# Finding a set formation energy among crystals of space group P3m1

Target: a formation energy of −0.52 eV/atom, within 0.03 eV/atom. Candidates: 13 crystals of space group P3m1. Each is calculated in turn with r2SCAN+D3(BJ) in GPAW. Volume per atom for each candidate, from earlier calculations:

| candidate | volume per atom (Å³) |
|---|---|
| NbW3Se3S5 | 19.2 |
| NbSnSe2S2 | 22.2 |
| In2AsP | 26.6 |
| TaW2MoS8 | 18.3 |
| HfPtSe3S | 22.8 |
| Al3Sb2As | 26.8 |
| TaMoTe2S2 | 22.1 |
| Bi8TeSe3 | 31.8 |
| Zn2PBr | 23.2 |
| GeSnSe3S | 23.7 |
| BiTeI | 38.5 |
| TaWSe3S | 20.6 |
| TaW3SeS7 | 18.6 |

Trend for crystals of space group P3m1: larger volume per atom, mostly higher formation energy. Used to guide the search. Run 1 is TaWSe3S. Its formation energy comes out as −0.87 eV/atom. Too low, so the search moves to a larger volume per atom. Al3Sb2As has 26.8 Å³ and gives −0.32 eV/atom. A straight line through the last two results puts the target at a volume per atom of about 24.5 Å³. Of the candidates left, GeSnSe3S comes nearest, with 23.7 Å³. It gives −0.34 eV/atom. That is too high. So the next candidate has a smaller volume per atom: TaMoTe2S2, with 22.1 Å³. It gives −0.72 eV/atom. A straight line through the last two points meets the target near a volume per atom of 22.9 Å³. Among those left, HfPtSe3S is nearest with 22.8 Å³. Its result is −1.08 eV/atom. The rule of thumb fails for HfPtSe3S. Its result lies further from the target. Other things than the volume per atom matter too. Search continues. We fell short, so next comes Zn2PBr, whose volume per atom of 23.2 Å³ is larger. Its result is −0.54 eV/atom. This crystal meets the target. Done.